# Search over pressure for a target volume per atom of Ag3Sb (Cu3Au type)

The question here is at which pressure the volume per atom of Ag3Sb (Cu3Au type) comes within 0.2 Å³ of 18.0 Å³. I answered it with PET-OMat-S calculations in UPET 0.3.1. Calculations are possible at 0, 5, 10, 15 and 20 GPa only, and at no other setting.

At 20 GPa, the first run gives 16.7 Å³.
So far the value is too low. Since pressure lowers the volume per atom, I moved to 15 GPa, which gives 17.2 Å³.
A straight line through the last two runs reaches the target at about 7.0 GPa. The nearest setting available is 5 GPa, which gives 18.6 Å³.
The linear estimate from the last two runs is about 9.3 GPa. I used 10 GPa, the nearest setting available, and it gives 17.9 Å³.
That result lies close enough to the target of 18.0 Å³, and the search stops after four runs.